### Identification of a crystal with a given minimum direct gap among crystals that contain arsenic

This entry searches 11 crystals that contain arsenic for a minimum direct gap of 2.8 eV, allowing a deviation of 0.1 eV. Each candidate is calculated separately with PBEsol in VASP 6.6.1. The mean nearest-neighbour distance of each candidate, known from earlier calculations, is listed in the table below.

| candidate | mean nearest-neighbour distance (Å) |
|---|---|
| Al3B2As3P2 (R3m) | 2.194 |
| Al3InAs2P2 (Pmm2) | 2.425 |
| AlGaIn2As2P2 (Fmm2) | 2.449 |
| Ag3AsS3 (R3c) | 2.349 |
| HgAs2O6 (P-31m) | 1.911 |
| BaLiAs (P6_3/mmc) | 2.908 |
| Al3GaSb2As2 (Pm) | 2.511 |
| Li3AsO4 (Pmn2_1) | 1.803 |
| Sc2In2As3F3 (C2) | 2.310 |
| Al3Ga5As4P4 (Cm) | 2.383 |
| Al6As5P (Pm) | 2.429 |

For crystals that contain arsenic, previous results indicate that the minimum direct gap is mostly smaller where the mean nearest-neighbour distance is larger. The choice of the next candidate is based on this trend.

For Al3GaSb2As2, the first candidate, the calculation yields 0.3 eV. The value lies below the target. The search therefore turns to Li3AsO4, whose mean nearest-neighbour distance of 1.803 Å is smaller, and obtains 4.4 eV. Drawing a straight line through the last two points, one expects the target at a mean nearest-neighbour distance of roughly 2.079 Å. Al3B2As3P2, with 2.194 Å, lies nearest to this and yields 0.4 eV. The last two results, joined by a straight line, suggest a mean nearest-neighbour distance of about 1.959 Å. Among the candidates not yet calculated, HgAs2O6 (1.911 Å) is closest. It gives 1.4 eV. The search ends without a match. From the results so far and the rule that guided the search, the wanted crystal should have a mean nearest-neighbour distance between 1.803 Å and 1.911 Å. None of the untried candidates falls in that range. The closest result was that of HgAs2O6, at 1.4 eV.